**Memo: which of the films with (10-10) faces that contain antimony meets the wanted band gap**

Out of 10 films with (10-10) faces that contain antimony, I want one whose band gap comes to 0.82 eV within 0.05 eV. The calculations use r2SCAN in the unnamed plane-wave code, and I do them for one candidate at a time.

I collected the mean nearest-neighbour distance of the candidates from earlier calculations in the following table.

```
candidate,crystal structure,film,mean nearest-neighbour distance (Å)
Al2Ga2In2Sb3As3(10-10),–,"7 Å, Sb at the surface",2.531
Zr6ZnSb2(10-10),P-62m,13.2 Å,2.845
Al3In3Sb2AsP3(10-10),P31m,12.6 Å,2.485
Cs3K2AgSb2(10-10),R-3m,8.9 Å,3.240
CuAuSnSb(10-10),–,"7 Å, Sb at the surface",2.612
Al2Ga3InSb6(10-10),P31m,6.6 Å,2.655
Al3In3SbAs3P2(10-10),P31m,12.4 Å,2.457
Ca3Ag3SbAs2(10-10),P-62m,18.7 Å,2.823
In6SbAs2P3(10-10),P31m,13.0 Å,2.575
In6SbAs3P2(10-10),P31m,19.3 Å,2.596
```

Earlier results for films with (10-10) faces that contain antimony show that those with a larger mean nearest-neighbour distance mostly have a smaller band gap. This relation guides the choice among the candidates.

The first candidate is Al3In3SbAs3P2(10-10), with a band gap of 1.48 eV.

Above the target, so next comes Al2Ga3InSb6(10-10), whose mean nearest-neighbour distance is larger at 2.655 Å. It gives 0.81 eV.

This is the crystal I was looking for, so the search ends here.